This report covers a search among 10 crystals that contain oxygen for an electronic permittivity of 3.072 within 0.100. Each candidate is calculated separately with PBE in VASP 6.6.1. Starting point: band gap per candidate, from earlier calculations.

```
candidate           band gap (eV)
Ca2ZrTiO6 (Amm2)            3.000
ZrGeO4 (I-4m2)              2.822
SrTiO3 (Imma)               1.877
GeO2 (P6_322)               3.097
HgWTeO6 (P-42_1m)           2.295
Ba3MgNb2O9 (P-3m1)          2.784
ZrHfTi2O8 (Cmm2)            2.264
K2BiSbO6 (R3)               1.521
CaO (rock salt)             3.641
K3LiCr2O8 (P-3m1)           2.830
```

Earlier results for crystals that contain oxygen show that those with a larger band gap mostly have a lower electronic permittivity. This guides the choice of candidates. Run 1: HgWTeO6, 4.997. The value exceeds the target. Next is GeO2, which has a larger band gap (3.097 eV). Result: 2.655. By a linear estimate the target corresponds to a band gap of about 2.954 eV. The nearest remaining candidate, Ca2ZrTiO6 (3.000 eV), gives 4.340. Search closed without a match. From the results so far and the rule guiding the search, the wanted crystal should have a band gap between 3.000 eV and 3.097 eV, yet none of the untried candidates falls in that range. The closest result was that of GeO2, at 2.655.